**Finding the share of Ge replaced by Si that gives TiCoGe (P-62m) a chosen volume per atom**

Our task is to find the share of Ge replaced by Si that brings the volume per atom of TiCoGe (P-62m) to 13.23 Å³, within 0.04 Å³. Each trial is a calculation with PBE, run in Quantum ESPRESSO. The available settings are limited to 0, 33.3, 66.7 and 100 %. Other settings cannot be computed.

The search begins at 100 %, and this run gives 12.96 Å³. The opening run, at one extreme of the settings, fell short of the target. Because of this, only settings on one side are left. We try 66.7 % next and obtain 13.22 Å³. This meets the target of 13.23 Å³ within the tolerance. The search took two runs.